**Memo: mean nearest-neighbour distance requirement and candidate selection among crystals that contain silicon**

Using CP2K with LDA, 11 crystals that contain silicon are screened one at a time for a mean nearest-neighbour distance of 2.357 Å, within 0.030 Å. For guidance, the table gives the already known mean atomic mass of every candidate.

| candidate | structure | mean atomic mass (u) |
|---|---|---|
| CoSi | rock salt | 43.51 |
| MnSi2 | I4/mcm | 37.04 |
| TiSiSe2 | Pmm2 | 58.47 |
| SiGe5N8 | Pm | 35.95 |
| Si3Ge3Sn4 | Imm2 | 77.70 |
| Si3Sn3N8 | Cc | 39.46 |
| SiGeN2F2 | Cmmm | 27.79 |
| Si3Ge2 | Imm2 | 45.90 |
| TiNiSi2Ge2 | C2 | 51.33 |
| YNi2Si2 | I4/mmm | 52.49 |
| Si5GeSn2 | Cmm2 | 56.31 |

As earlier results for crystals that contain silicon show, a higher mean atomic mass usually means a larger mean nearest-neighbour distance. Candidates are chosen with this in mind.

TiSiSe2 was calculated first and gives 2.559 Å.

With the result too high, the search moves to TiNiSi2Ge2, whose mean atomic mass is 51.33 u, a lower value. It yields 2.508 Å.

Drawing a straight line through the last two points places the target near a mean atomic mass of 30.19 u. SiGeN2F2 (27.79 u) is nearest among those left and gives 1.844 Å.

The next choice follows a straight line through the last two results, which reaches the target at a mean atomic mass near 45.98 u. Nearest remaining is Si3Ge2 (45.90 u), with 2.359 Å.

The crystal meets the requirement, so no further candidates are checked. Total: four runs.